The question is which pressure gives LuAuGe (P6_3mc) a basal-plane Drude plasma energy of 2.22 eV, allowing 0.02 eV. It is settled by PBEsol calculations in VASP. The data cover the settings 0, 4, 8 and 12 GPa and no others.

At 0 GPa, the starting point, the result is 1.89 eV.
Too low a value at the very first setting, which lies at one end of the range, leaves settings on one side only. Of these, 8 GPa is tried next and gives 2.14 eV.
A straight line through the last two runs reaches the target at about 10.6 GPa. The nearest available setting is 12 GPa, which gives 2.23 eV.
With that, the result lies within the tolerance, and the search stops after three runs.